**The biaxial strain in the (001) plane at which MgGa4CdO8 (F-43m) has the wanted density**

The question is which biaxial strain in the (001) plane gives MgGa4CdO8 (F-43m) a density of 5.709 g/cm³, to within 0.007 g/cm³. I answered it with SevenNet-0 calculations in SevenNet. Runs are only available at -2, -1, 0, +1 and +2 %.

At 0 % the result is 5.657 g/cm³.

So far the result is too low. Because stretching a crystal usually lowers its density, the setting moves to -1 %, which gives 5.692 g/cm³.

Right direction, but not far enough, so next is -2 %: 5.729 g/cm³.

-2 % and -1 % sit next to each other and their results straddle 5.709 g/cm³, but both fall outside the tolerance. The nearer one is -1 %, at 5.692 g/cm³. A linear estimate between them gives roughly -1.5 %.

Full list of runs, in the order in which they were done:

| strain (%) | density (g/cm³) |
|---|---|
| 0 | 5.657 |
| -1 | 5.692 |
| -2 | 5.729 |